We want to find the biaxial strain in the (110) plane at which Mg3CdO4 (Pm-3m) has a band gap of 1.062 eV, within 0.002 eV. The runs are done with WC, using SIESTA 5.4.2. The calculations are limited to a fixed set of settings, namely -1, 0, +1 and +2 %, and no values in between are available.

The first run, at +2 %, gives 0.900 eV.

The first run used a setting at one end of the available range, and its value came out too low. Only settings on one side remain, so the next run uses 0 %. It gives 1.059 eV.

That moved toward the target without reaching it. The next run is further on, at -1 %, and gives 1.063 eV.

With 1.063 eV at -1 %, the target is met. In total we needed three runs.